Using SIESTA with PBE+D3(BJ), I went through 9 crystals of space group C2/m one at a time to find one with a minimum direct gap of 3.920 eV, within 0.200 eV. The table lists the formation energy of each candidate, known from previous calculations.

```
candidate  formation energy (eV/atom)
MgZnS10                       −0.2252
MgHgS10                       −0.1818
RbK5I6                        −1.9186
RbK5Cl6                       −2.2851
Ba2LaSbO6                     −2.6937
RbK5Br6                       −2.1322
Hg6Si2O7                      −1.2764
InSe                          −0.5232
MgCdS10                       −0.2339
```

Among crystals of space group C2/m, a higher formation energy has mostly gone with a smaller minimum direct gap in earlier results, so the search uses that as a guide. First candidate: MgHgS10. Its minimum direct gap comes out at 0.333 eV. The result is below the target, so the next candidate should have a lower formation energy. RbK5Br6 has −2.1322 eV/atom and comes out at 4.508 eV. A linear estimate from the two most recent results suggests a formation energy of approximately −1.8575 eV/atom. The nearest remaining candidate is RbK5I6, with −1.9186 eV/atom, which yields 4.054 eV. So this crystal is the one, and no further candidates need checking.